# Finding a target formation energy among crystals that contain silicon

We search 14 crystals that contain silicon for a formation energy of 0.68 eV/atom, within 0.10 eV/atom, calculating one candidate at a time with rSCAN in VASP. Earlier calculations give the mean nearest-neighbour distance of each candidate:

```
candidate             mean nearest-neighbour distance (Å)
SiC (zinc blende)                                    1.88
SnSiO4 (P2_1)                                        1.67
Si2GeSnO8 (Immm)                                     1.82
SiPb (I-4m2)                                         2.89
TiSi2GeO8 (Immm)                                     1.81
SiGe3 (P3m1)                                         2.42
VPtSi (half-Heusler)                                 2.51
Al2Si2O7 (Fd-3m)                                     1.80
Si4GeSn (I-4m2)                                      2.42
PdPtSi (I-4m2)                                       2.47
Ti4PdPt3Si4 (P-43m)                                  2.53
TiSiC2 (P-4m2)                                       1.94
Si5Ge3PbC3 (P3m1)                                    2.11
SiGeO4 (P2_1)                                        1.63
```

Among crystals that contain silicon, a larger mean nearest-neighbour distance mostly goes with a higher formation energy, according to earlier results. This guides our next pick. Our first choice, TiSi2GeO8, yields -2.71 eV/atom. We need a higher value, so we choose SiPb, with a larger mean nearest-neighbour distance of 2.89 Å. Its result is 0.62 eV/atom. So this is the crystal we want. The search takes two runs in total.